## Finding the right pressure for a target minimum direct gap in KCdI3 (cubic perovskite)

Using r2SCAN in VASP 6.6.1, I looked for the pressure at which the minimum direct gap of KCdI3 (cubic perovskite) equals 0.76 eV to within 0.03 eV. The settings available to me were limited to 0, 2, 4, 6 and 8 GPa.

At 0 GPa, the result is 0.67 eV. Because I had started at an extreme setting and fallen short, there was only one direction left to go. I moved to 4 GPa and obtained 0.93 eV.

Drawing a straight line through the last two results, I expect the target near 1.4 GPa. I ran the closest available setting, 2 GPa, and got 0.82 eV. No available setting meets the target of 0.76 eV within the tolerance. It sits between the results for 0 GPa and 2 GPa, which are neighbours, and the nearer one is 2 GPa at 0.82 eV. Interpolating linearly between the two puts the target at about 1.2 GPa.